### Finding the biaxial strain in the (100) plane that gives Al8Te2Se3S3 (Cm) a chosen band gap

At which biaxial strain in the (100) plane does the band gap of Al8Te2Se3S3 (Cm) reach 1.322 eV, within 0.010 eV? Calculations with r2SCAN+D3(BJ) in VASP answer this. The possible settings are -2.25, -1.5, -0.75 and 0 %. Values between them were not calculated.

At 0 %, the first result is 1.453 eV. A result that is too high at an extreme setting leaves settings on one side only. The search therefore continued with −0.75 %. This run gave 1.443 eV. The last run came closer without reaching the target. The search continues to −1.5 %. This yields 1.319 eV. With 1.319 eV at −1.5 %, the target is met. The search used three runs.